Using PET-OMAD-S in UPET, we look for the pressure that brings the lattice parameter c of La2ScInO6 (P2_1/c) to 5.80 Å, within 0.01 Å. You may choose only among 0, 3, 6 and 9 GPa, since no other settings can be run.

At 0 GPa, the first run gives a value of 5.87 Å.

We know that pressure usually shortens the lattice parameters. With the current value too high, this points to 3 GPa as the next setting, which gives 5.83 Å.

A linear estimate from the last two runs puts the target near 5.3 GPa. The nearest setting we can use is 6 GPa. It gives 5.80 Å.

With this result close enough to 5.80 Å, the search ends after three runs.